## Finding the biaxial strain in the (10-10) plane that gives K3NaS2O8 (P-3m1) the wanted band gap

I want to find the biaxial strain in the (10-10) plane at which K3NaS2O8 (P-3m1) has a band gap of 6.029 eV, to within 0.020 eV. The runs use rSCAN in VASP. These calculations start from structures relaxed earlier with PBEsol. Runs are possible only at the following settings: -1.2, 0, +1.2 and +2.4 %.

The first run, at 0 %, gives 6.276 eV. This is above the target. To see how the value responds, I run at -1.2 % as well and get 6.378 eV.

A straight line through the last two runs reaches the target at about +2.9 %. The nearest available setting is +2.4 %, which gives 6.024 eV. The result is within the tolerance, so no further runs are needed. The search took three runs in total.